Which biaxial strain in the (0001) plane brings the volume per atom of GaIn2Sb3 (P3m1) to 32.19 Å³, within 0.07 Å³? Calculations with LDA in CP2K can answer this. Runs are possible at 0, +1, +2 and +3 % and at no other settings.

At 0 %, the calculation gives 31.78 Å³. At this point the result is too low. It is known that stretching a crystal usually gives it more volume, so the search moves to +2 %. This gives 32.68 Å³. A straight line through the last two runs reaches the target at about +0.9 %. The nearest available setting is +1 %, which gave 32.23 Å³. The target is met at +1 %, where the calculation gives 32.23 Å³. In total, three runs were made.